## Which thickness of a film with (100) faces gives MoO2 (P4_2/mnm) the mean nearest-neighbour distance we want

Goal: find the thickness of a film with (100) faces at which the mean nearest-neighbour distance of MoO2 (P4_2/mnm) is 1.9921 Å, give or take 0.0010 Å. The calculations are done with MACE-MPA-0 in MACE. Runs can only be done at the following settings: 4.7, 7, 9.3 and 11.7 Å.

Our first run is at 9.3 Å, with a result of 1.9967 Å. The value is too high, but one run does not show the direction. We try 4.7 Å next and get 1.9724 Å. The target lies between the results at 4.7 Å and 9.3 Å, so we try 7 Å, which lies between them. It gives 1.9915 Å. That lands within the tolerance, so we are done after three runs.